Using PBEsol in Quantum ESPRESSO 7.5, we look for the biaxial strain in the (001) plane that brings the band gap of HfTi3O8 (Pm) to 3.149 eV, allowing a tolerance of 0.020 eV. It should be kept in mind that the calculations were restricted to -2, -1, 0, +1 and +2 %.

We begin at 0 %, where the calculation yields 2.951 eV. The value is too low, but with only one point the direction is unclear. A run at −2 % gives 3.158 eV. That result is close enough to the target, so no further runs are needed. In total the search took two runs. To reach exactly 3.149 eV, an interpolation between the runs suggests a setting of about −1.91 %.